Screening crystals that contain bromine by band gap

This search goes through 9 crystals that contain bromine for a band gap of 4.8 eV, within 0.1 eV. PW91 calculations in FLEUR treat one candidate at a time. All geometries come from an earlier relaxation with PBE. Candidates with their known mean atomic mass:

```
candidate	structure	mean atomic mass (u)
LuBi2BrO4	P4/mmm	92.10
SrLi4Se2Br2	P4/mmm	48.13
Sr2BrN	R-3m	67.29
GdBi2BrO4	P4/mmm	89.89
LaBi2BrO4	P4/mmm	87.60
BaCu2PBr	I4mm	75.06
NdBi2BrO4	P4/mmm	88.26
TaBrO2	P4/mmm	73.21
LiBr	NiAs type	43.42
```

Earlier results for crystals that contain bromine show that those with a higher mean atomic mass mostly have a smaller band gap. This guides the choice of candidate.

The search starts with BaCu2PBr, which gives 0.2 eV. The last result is too low. A lower mean atomic mass points to LiBr (43.42 u), which gives 4.9 eV. This crystal meets the target of 4.8 eV, and the search ends after two runs.